Runs with PBEsol in VASP 6.6.1 determine at which pressure the mean nearest-neighbour distance of HfNb2N3 (P4/mmm) equals 2.180 Å, within 0.001 Å. We can run calculations only at 0, 1.5, 3, 4.5 and 6 GPa.

A first run at 0 GPa returns 2.189 Å. The current result is too high, and pressure usually brings the atoms closer together. The next run therefore uses 1.5 GPa and yields 2.186 Å. A straight line through the two latest results meets the target near 4.5 GPa, so the next run uses 4.5 GPa and returns 2.180 Å. That is within the tolerance, which ends the search after three runs.